Target: a minimum direct gap of 2.320 eV, within 0.200 eV. Candidates: 12 crystals of two elements. Each is calculated in turn with evGW0@r2SCAN in VASP 6.6.1. Relaxation of the structures was done earlier, with r2SCAN+rVV10.

The mean atomic mass is known for all candidates and is given here.

```
candidate  structure  mean atomic mass (u)
WTe2        P6_3/mmc                146.35
Te2C            Pbcn                 89.07
WSe2        P6_3/mmc                113.93
Se2C            Pa-3                 56.65
Te2C            Pa-3                 89.07
BN          P6_3/mmc                 12.41
Se2C            Pnma                 56.65
CO2           rutile                 14.67
WS2         P6_3/mmc                 82.65
GeC         P6_3/mmc                 42.32
Se2C          Pna2_1                 56.65
PbO           P4/nmm                111.60
```

For crystals of two elements, earlier results indicate that the minimum direct gap is mostly smaller where the mean atomic mass is higher. The search uses this to decide which candidate to try. Run 1 is WSe2. Its minimum direct gap comes out as 2.024 eV. This is too low. The next candidate is Te2C (Pbcn), whose mean atomic mass is lower, at 89.07 u. It gives 2.056 eV. That is too low. So the next candidate has a lower mean atomic mass: WS2, with 82.65 u. It gives 2.388 eV. That matches 2.320 eV. Search done after three runs.